### Adjusting the band gap of Ti2GaTlS6 (Pmm2) by biaxial strain in the (001) plane

The question for Ti2GaTlS6 (Pmm2) is at which biaxial strain in the (001) plane its band gap reaches 0.24 eV, within 0.02 eV. We answer it with SCAN calculations in VASP 6.6.1. The atomic positions and cell shapes had already been relaxed with PBEsol before the present calculations. We cannot choose the setting freely, because runs are possible only at -1.6, -0.8, 0, +0.8 and +1.6 %.

A first calculation at 0 % yields 0.38 eV.

The result is too high, but from one point we cannot yet see the direction. A second run at +0.8 % gives 0.30 eV.

A straight line through the last two runs reaches the target at about +1.40 %. The nearest setting available is +1.6 %, which gives 0.24 eV.

With this value inside the tolerance, the search is complete after three runs.